**A search of crystals of two elements for a given band gap**

Among 12 crystals of two elements, one is to be found whose band gap equals 3.12 eV within a tolerance of 0.20 eV. The candidates are calculated one after another, with HSEsol in VASP. All structures used here had been relaxed beforehand, with r2SCAN.

The following table gives the known mean atomic mass of every candidate.

```json
[
  {"candidate": "GaSb (zinc blende)", "mean atomic mass (u)": 96},
  {"candidate": "PbO2 (Pa-3)", "mean atomic mass (u)": 80},
  {"candidate": "BaSe (rock salt)", "mean atomic mass (u)": 108},
  {"candidate": "Ga2Se3 (Cc)", "mean atomic mass (u)": 75},
  {"candidate": "ScN (rock salt)", "mean atomic mass (u)": 29},
  {"candidate": "Ti3Al (P6_3/mmc)", "mean atomic mass (u)": 43},
  {"candidate": "SiO2 (rutile)", "mean atomic mass (u)": 20},
  {"candidate": "Ga2O3 (C2/m)", "mean atomic mass (u)": 37},
  {"candidate": "NbP (I4_1md)", "mean atomic mass (u)": 62},
  {"candidate": "Cd3P2 (Pn-3m)", "mean atomic mass (u)": 80},
  {"candidate": "RuO2 (rutile)", "mean atomic mass (u)": 44},
  {"candidate": "TiRh (P4/mmm)", "mean atomic mass (u)": 75}
]
```

For crystals of two elements, earlier results indicate that the band gap is mostly smaller where the mean atomic mass is higher. This trend is used in choosing the next candidate.

PbO2 is calculated first. The result is 0.00 eV.

The value lies below the target. A candidate with a lower mean atomic mass is therefore needed, and Ti3Al, with 43 u, is calculated, giving 0.00 eV.

This is too low, so a crystal with a lower mean atomic mass is taken next: SiO2, whose mean atomic mass is 20 u. It gives 7.62 eV.

A straight-line estimate gives a mean atomic mass of approximately 34 u for the target. Of the candidates left, Ga2O3 lies nearest, at 37 u, and a value of 4.08 eV is found.

On the basis of the results obtained and the rule used to guide the search, the required crystal is expected to have a mean atomic mass between 37 u and 43 u. None of the candidates not yet calculated falls within this interval. The closest value found is that of Ga2O3, 4.08 eV, and the search is therefore ended after four runs.